This entry records a search among 12 crystals that contain palladium for one with a volume per atom of 14.0 Å³, within 0.3 Å³. Candidates are calculated one after another with r2SCAN, using VASP. The candidates are listed below with their mean atomic mass, which is already known.

\begin{tabular}{lrr}
\hline
candidate & structure & mean atomic mass (u) \\
\hline
PdPtGe2 & Pmc2\_1 & 111.7 \\
PdO & wurtzite & 61.2 \\
Pd2PtIrSi4 & Pm & 89.1 \\
Al3Pd4Si & R3 & 66.8 \\
InAuPd & half-Heusler & 139.4 \\
PdPtAs4 & P-1 & 100.2 \\
NiPd & P-3m1 & 82.6 \\
NiPd3Pt4Si8 & Pm & 86.4 \\
PdPtSiGe & P2\_1/m & 100.6 \\
Pd4Se3S5 & R3 & 68.6 \\
AgPd2Sn & Heusler & 109.9 \\
NiPd2PtSi4 & Pm & 72.4 \\
\hline
\end{tabular}

In earlier results for crystals that contain palladium, those with a higher mean atomic mass have mostly had a larger volume per atom. This trend, which holds for crystals that contain palladium, is used to guide the choice.

Starting with PdPtAs4, the result is 20.0 Å³.

As the result is too high, the search moves to a lower mean atomic mass, choosing PdO (61.2 u). This gives 12.3 Å³.

A linear estimate from the last two results points to a mean atomic mass of roughly 69.8 u. The closest remaining candidate is Pd4Se3S5, at 68.6 u, which gives 18.4 Å³.

Drawing a straight line through the two latest results gives a mean atomic mass of about 63.3 u. Al3Pd4Si, with 66.8 u, is the nearest of those remaining and gives 14.2 Å³.

This is the crystal that matches 14.0 Å³, so the search finishes here.